Which biaxial strain in the (010) plane gives ZnSiO3 (C2/m) a density of 4.59 g/cm³, within 0.01 g/cm³? Each run is a vdW-DF2 calculation in SIESTA. Only the settings -2.4, -1.6, -0.8 and 0 % are open for runs.

At 0 % the calculation gives 4.54 g/cm³.

Current value: too low. It is known that stretching a crystal usually lowers its density. This points to -0.8 % as the next setting, and it gives 4.59 g/cm³. That lies close enough to the target of 4.59 g/cm³, and the search stops here after two runs.